Candidate crystals of the Cu3Au type for a prescribed shear modulus

Among 8 crystals of the Cu3Au type, the aim is to find one with a shear modulus of 107 GPa, within 3 GPa. The shear modulus is calculated with MACE-MPA-0 in MACE, one candidate at a time.

Previous calculations have determined the mean nearest-neighbour distance of all candidates. The table gives these results.

| candidate | mean nearest-neighbour distance (Å) |
|---|---|
| SrSn3 | 3.45 |
| LaSn3 | 3.39 |
| LaPb3 | 3.51 |
| LaGe3 | 3.15 |
| TaCo3 | 2.58 |
| Cu3Ag | 2.68 |
| Co3Rh | 2.57 |
| TiAg3 | 2.94 |

For crystals of the Cu3Au type, the shear modulus has mostly decreased as the mean nearest-neighbour distance increased in earlier results. The choice of the next candidate follows this pattern.

The calculation begins with LaPb3 and yields 20 GPa. Since the result is too low, a candidate with a smaller mean nearest-neighbour distance is chosen. Cu3Ag has a mean nearest-neighbour distance of 2.68 Å and gives 42 GPa. The result is below the target. Moving to a smaller mean nearest-neighbour distance leads to Co3Rh, whose mean nearest-neighbour distance is 2.57 Å. The calculation gives 106 GPa. With this result the sought crystal is found. The search is complete.